We ask at which biaxial strain in the (0001) plane the volume per atom of SiO2 (P6_3/mmc) reaches 17.64 Å³, within 0.04 Å³, and answer this with Vashishta calculations in LAMMPS 22 Jul 2025. Calculations are available only at the following settings: -1, 0, +1 and +2 %.

A first calculation at 0 % gives a value of 17.14 Å³. The current value is too low, and the physics offers a clear guide here: stretching a crystal usually gives it more volume. Following this, the search turns to +2 %, where the value is 17.66 Å³. That result is close enough to the target, so no further runs are needed. In total the search took two runs. Between the calculated points, exactly 17.64 Å³ corresponds to roughly +1.92 %.